For 12 crystals of space group Fm-3m, the bulk modulus is not yet known. The crystal that reaches 44.3 GPa, within 6.0 GPa, is located by calculating the candidates successively with MACE-MPA-0 in MACE 0.3.16. Previous calculations have established the mean nearest-neighbour distance of all candidates. The values are collected in the table that follows.

```
candidate   mean nearest-neighbour distance (Å)
Ba2GaOsO6                                  2.19
Sr2ScRuO6                                  2.15
Ba2ZrTiSe6                                 2.76
Ba2InOsO6                                  2.20
Mg7Zr                                      3.18
NaYZr2O6                                   2.24
Rb2PtBr6                                   2.81
K2TaRuO6                                   2.15
Ca6Sb2AsN                                  2.69
Ba2AlOsO6                                  2.15
Ca6SnPbO2                                  2.65
K3PCl6                                     2.75
```

Within crystals of space group Fm-3m, earlier calculations show that a lower bulk modulus mostly accompanies a larger mean nearest-neighbour distance. Candidates are chosen with this in mind.

The first calculation concerns K3PCl6, and the result is 17.1 GPa.

Being too low, this result points to a crystal with a smaller mean nearest-neighbour distance. The choice falls on Ca6SnPbO2 (2.65 Å), which yields 56.9 GPa.

According to a linear estimate, a mean nearest-neighbour distance of approximately 2.68 Å should meet the target. The nearest of the remaining crystals is Ca6Sb2AsN, whose mean nearest-neighbour distance is 2.69 Å, and the calculation gives 50.3 GPa.

Since this result is within the tolerance, the crystal in question is the one looked for.